Among 13 crystals of space group Amm2, one with a formation energy of −1.140 eV/atom is sought. The tolerance is 0.100 eV/atom. Calculations run one by one with VASP and r2SCAN. Earlier calculations provide the mean nearest-neighbour distance for all candidates. The table gives them.

| candidate | mean nearest-neighbour distance (Å) |
|---|---|
| ZrHf3O8 | 2.06 |
| La3Ga2InPt3 | 2.84 |
| BaCaZrNbO6 | 2.16 |
| Ba2TiPbO6 | 2.14 |
| Mn3Al2Re | 2.45 |
| TaNb4VN6 | 2.17 |
| La2Zn6Ge2Sn | 2.67 |
| Sc3Al2GaN6 | 1.97 |
| TiPtSi4 | 2.56 |
| Pd4Pt2Si3 | 2.44 |
| Zn2Cd2TeSeS2 | 2.47 |
| MgHfTiO5 | 1.95 |
| TaNb4CN4 | 2.22 |

Earlier results for crystals of space group Amm2 show a trend. Those with a larger mean nearest-neighbour distance mostly have a higher formation energy. This guides the choice of candidate.

Candidate one is BaCaZrNbO6. The calculated value is −3.324 eV/atom.

A result that is too low calls for a larger mean nearest-neighbour distance. The candidate La2Zn6Ge2Sn has 2.67 Å. It yields −0.471 eV/atom.

The last two results, joined by a straight line, suggest a mean nearest-neighbour distance of about 2.55 Å. Among those left, TiPtSi4 (2.56 Å) is closest, and it gives −0.143 eV/atom.

The result for TiPtSi4 moved away from the target. This runs against the rule of thumb. So the mean nearest-neighbour distance is not all that counts. The search goes on. To bring the value down, Pd4Pt2Si3 is chosen (mean nearest-neighbour distance 2.44 Å, smaller). Result: −0.721 eV/atom.

The target is lower. Hence TaNb4CN4 is tried, whose mean nearest-neighbour distance is smaller at 2.22 Å. Its value is −1.163 eV/atom.

This result meets the target of −1.140 eV/atom. The search ends with this crystal.